**Finding the pressure at which BaNbAl2O6 (I-42m) has the desired density**

For BaNbAl2O6 (I-42m), the pressure is sought at which the density equals 6.039 g/cm³ to within 0.009 g/cm³. The calculations use r2SCAN in VASP. Runs can be carried out at the following settings only: 0, 2, 4 and 6 GPa.

The search begins at 0 GPa, with a result of 5.973 g/cm³. It is known that pressure raises the density. With the current value too low, this points to 2 GPa as the next setting, which gives 6.035 g/cm³. The result lies within the tolerance of the target value, so the search is complete after two runs.